The density of CdAs2 (I4_122) was to be brought to 6.05 g/cm³, within 0.03 g/cm³, by choosing the pressure. Each run used PBEsol in VASP. Runs were possible only at 0, 1.5, 3 and 4.5 GPa.

The search started at 0 GPa, which gave 5.88 g/cm³.
It is known that pressure raises the density. Because the current value was too low, 1.5 GPa was chosen next. It gave 6.07 g/cm³.
This was within the tolerance, and the search for 6.05 g/cm³ ended after two runs.
An interpolation between the runs placed an exact value of 6.05 g/cm³ at about 1.34 GPa.